Screening of crystals that contain calcium for a target value of Debye temperature

A crystal with a Debye temperature of 537.8 K, within a tolerance of 10.0 K, is sought among 13 crystals that contain calcium. Calculations are performed one crystal at a time, with LDA in Quantum ESPRESSO 7.5.

Values of volume per atom from earlier calculations are given for all candidates in the following table.

| candidate | volume per atom (Å³) |
|---|---|
| CaMgGe (half-Heusler) | 24.105 |
| CaSe (rock salt) | 24.272 |
| SrCaBrN (P2/m) | 21.080 |
| Ca2SiGeO6 (Fm-3m) | 9.478 |
| CaS (rock salt) | 21.518 |
| RbCaCl3 (cubic perovskite) | 28.358 |
| Ca2PI (R-3m) | 27.291 |
| CaTl (CsCl type) | 26.417 |
| Ca2PCl (R-3m) | 23.336 |
| CaF2 (fluorite) | 12.586 |
| Ca2SeS (P4/mmm) | 22.925 |
| CaCl2 (fluorite) | 23.066 |
| Ca2PBr (R-3m) | 24.901 |

Earlier results for crystals that contain calcium show that those with a larger volume per atom mostly have a lower Debye temperature. This is used to guide the choice of candidates. Starting with SrCaBrN, a value of 347.5 K was obtained. To bring the value up, the next pick had a smaller volume per atom. It was CaF2, whose volume per atom was 12.586 Å³, and the result was 531.6 K. The result lies within the tolerance, and the crystal is taken as the one that was looked for.